Search over biaxial strain in the (0001) plane for a target volume per atom of GeBi2Sb2Te7 (P3m1)

The task was to determine at which biaxial strain in the (0001) plane GeBi2Sb2Te7 (P3m1) has a volume per atom of 31.768 Å³ to within 0.040 Å³. I answered it with rev-vdW-DF2 runs in VASP. Calculations can be carried out at -2.4, -1.6, -0.8 and 0 % and at no other setting.

I began with a run at -0.8 %, which gave 32.245 Å³. The last value was too high. Because stretching a crystal usually gives it more volume, I chose -1.6 % for the next run, and it gave 32.004 Å³. From a straight line through the last two runs I expected the target near -2.38 %. The run at -2.4 %, the nearest setting, gave 31.769 Å³. The result lies within the tolerance of the target, so no further runs are needed.